Search over biaxial strain in the (0001) plane for GaInAsP (R3m): the band gap should come to 0.805 eV within 0.020 eV. Calculations: HSE06@PBE, GPAW 26.7.0. Geometry relaxation was done separately, with PBE. Calculations can be done at -1, -0.5, 0, +0.5 and +1 % only.

Run 1 at 0 % yields 0.737 eV.

Below target. To find the direction, a second run at +0.5 %: 0.637 eV.

From a linear estimate, the target lies at about -0.34 %. Running the nearest setting, -0.5 %: 0.795 eV.

That is near enough to 0.805 eV, so the search ends after three runs.